### Tuning the lattice parameter c of NbPtTe4 (P2/m) by pressure

At which pressure does the lattice parameter c of NbPtTe4 (P2/m) equal 6.9304 Å, within 0.0030 Å? The question is answered by r2SCAN+D3(BJ) calculations in VASP. No settings other than 0, 1.5, 3 and 4.5 GPa are accessible to calculation.

At 0 GPa, the first run yields 6.9612 Å. At this stage the result was too high. It is known that pressure usually shortens the lattice parameters. Accordingly, the search moved to 1.5 GPa, where the calculated value was 6.9497 Å. The straight line through the two most recent points crosses the target at about 4.0 GPa. A run at 4.5 GPa, the nearest available setting, gives 6.9044 Å. A linear estimate from the last two runs places the target near 2.8 GPa. The closest available setting is 3 GPa, which gives 6.9287 Å. As this is within the tolerance of the target value, no further runs were made. The search required four runs.